The search described below seeks the volume per atom at which Rh (diamond) has a pressure of -12.1 GPa, within 1.0 GPa, with every run done with r2SCAN in the unnamed code. Runs are available at 18.768, 19.584, 20.343, 21.216, 22.032 and 22.848 Å³ and at no other settings, which means the setting in question can only be one of these.

A first calculation at 18.768 Å³ yields 14.6 GPa. It is known that a smaller volume means a higher pressure. With the current value too high, this pointed the search toward 21.216 Å³, and the run there gave -5.2 GPa.

A linear estimate from the last two results places the target near 22.07 Å³. The closest setting available is 22.032 Å³, where the value is -9.1 GPa. A straight line through the last two runs reaches the target at about 22.66 Å³, so the nearest available setting, 22.848 Å³, is taken next and gives -12.1 GPa. The result is within the tolerance of the target, which concludes the search.